Calculations with PBE+D3(BJ) in GPAW 26.7.0 are made one candidate at a time, to find which of 10 crystals that contain bismuth has an effective electron mass of 0.159 mₑ, within 0.020 mₑ. For every candidate, the band gap is known from previous calculations:

| candidate | band gap (eV) |
|---|---|
| BiAsTeSe2 (R3m) | 0.4 |
| LiBiCl4 (C2/m) | 2.8 |
| NaBiO2 (P4mm) | 1.0 |
| Bi2Sb2Te2SeS3 (Cm) | 0.3 |
| Bi4BrCl3O4 (Amm2) | 2.5 |
| Bi2SeSCl2 (Pmc2_1) | 1.7 |
| CdBiClO2 (P2_1/m) | 2.9 |
| Bi4Sb4Te5SeS6 (Pm) | 0.5 |
| BiSbSe2Br2 (P2_1/m) | 1.2 |
| TaBiCl8 (P2) | 2.3 |

Previous results offer a hint for crystals that contain bismuth: where the band gap is larger, the effective electron mass is mostly larger too.

First up is Bi4BrCl3O4, with a result of 0.386 mₑ.

Above the target, then. Next in line is TaBiCl8, chosen for its smaller band gap of 2.3 eV, and it gives 2.351 mₑ.

Here TaBiCl8 goes the wrong way, which shows that band gap is not the whole story. The search continues. Since the value is above the target, Bi2Sb2Te2SeS3 follows, its band gap of 0.3 eV being smaller. It returns 0.156 mₑ.

That matches the target of 0.159 mₑ, so this crystal is the one sought.